The aim is to identify which of 14 crystals that contain silicon has a band gap of 2.842 eV, within 0.100 eV. The band gap is calculated for one candidate at a time with PBEsol in SIESTA 5.4.2. The crystal structures used here had previously been relaxed with PBE. The mean atomic mass is known for all candidates, as shown in the table.

| candidate | mean atomic mass (u) |
|---|---|
| NiPt4Si5 (P3m1) | 97.94 |
| Si3Ge3N8 (P-6) | 29.59 |
| NiPd2Pt5Si8 (Pm) | 91.98 |
| Si9Ge (R3m) | 32.54 |
| MgZnSiGeO6 (R3) | 28.64 |
| CoSi (Pnma) | 43.51 |
| HfSi5N8 (I-4) | 30.78 |
| SiGe (R-3m) | 50.36 |
| ZrFePdSi2 (I-4m2) | 61.93 |
| Si2GeSn3N8 (Pm) | 42.64 |
| NbSiC2 (P6_3mc) | 36.25 |
| MoSiGe (Cmmm) | 65.55 |
| Si3SnO8 (Immm) | 27.58 |
| Ge2SiN4 (Cc) | 32.77 |

In earlier results for crystals that contain silicon, the mean atomic mass and the band gap mostly move in opposite directions: a higher mean atomic mass goes with a smaller band gap. This trend is used in selecting the next candidate.

A first calculation for NiPt4Si5 gave a band gap of 0.000 eV. To bring the value up, the next pick had a lower mean atomic mass. It was SiGe, whose mean atomic mass was 50.36 u, and the result was 0.360 eV. As the last result is too low, Si3SnO8, with a lower mean atomic mass (27.58 u), was calculated next and gave 3.055 eV. A straight line through the last two results put the target at a mean atomic mass of about 29.38 u. Of the remaining candidates, Si3Ge3N8 came nearest (29.59 u) and gave 2.817 eV. The result lies within the tolerance, and the crystal is taken as the one that was looked for.